Finding the biaxial strain in the (001) plane at which Co8Si3Ge (Pm) reaches a target maximum atomic spin moment

I looked for the biaxial strain in the (001) plane that brings the maximum atomic spin moment of Co8Si3Ge (Pm) to 0.598 μB, within 0.005 μB, using PBE in the unnamed plane-wave code and trying one setting after another. I should add that I can only run the calculations at 0, +0.5, +1 and +1.5 % and at nothing in between.

I started at +1 % and got 0.632 μB. This was above the target, but with only one run I could not tell which direction to take, so I tried 0 % next and got 0.560 μB. A linear estimate from the last two runs gives roughly +0.53 %, and since +0.5 % is the nearest available setting, I ran that and obtained 0.597 μB. Since this lies within the tolerance, the search was complete after three runs.